The task is to find, among 10 crystals that contain copper, one with a longitudinal speed of sound of 4.07 km/s to within 0.07 km/s. I run EAM in LAMMPS for one candidate after another.

The table gives the volume per atom of each candidate, taken from earlier calculations.

| candidate | structure | volume per atom (Å³) |
|---|---|---|
| CoCu | Pmmn | 11.466 |
| CoNi2Cu2 | R3m | 11.310 |
| Cu2AgAu | P4/mmm | 14.586 |
| NiCu2Pt | R-3m | 12.101 |
| TiTaCu | P4/nmm | 16.159 |
| CoNi2Cu | P3m1 | 11.252 |
| NiCu7Ag2Pt2 | Pmmm | 12.940 |
| Ta7Cu6 | R-3m | 14.926 |
| Ni3Cu4 | I4/mmm | 11.549 |
| CoNiCu2 | Pmmm | 11.384 |

Earlier results for crystals that contain copper show that those with a larger volume per atom mostly have a smaller value of longitudinal speed of sound. I use this to choose the next candidate. The first candidate is CoNi2Cu2, with a longitudinal speed of sound of 5.24 km/s. That is too high, so I take a crystal with a larger volume per atom next: Cu2AgAu, whose volume per atom is 14.586 Å³. It gives 3.65 km/s. The result is below the target. Next is NiCu2Pt, with a smaller volume per atom of 12.101 Å³, which gives 4.10 km/s. With this crystal the search is complete after three runs.